The biaxial strain in the (100) plane required for the Fermi velocity of VWC2 (Pmm2) to reach 3.018 ×10⁵ m/s, within a tolerance of 0.010 ×10⁵ m/s, is located by a series of r2SCAN runs in VASP. The search was confined to the discrete settings -2.25, -1.5, -0.75 and 0 %.

A value of 3.269 ×10⁵ m/s results from the initial calculation at −2.25 %. The value from the first run at an extreme setting was found to be too high, which left settings on one side only. −1.5 % was taken next and gave 3.190 ×10⁵ m/s. Linear estimation based on the last two runs gives a setting of about +0.13 %. The run at 0 %, the closest available, results in 3.018 ×10⁵ m/s. This result is within the tolerance, so the search was concluded.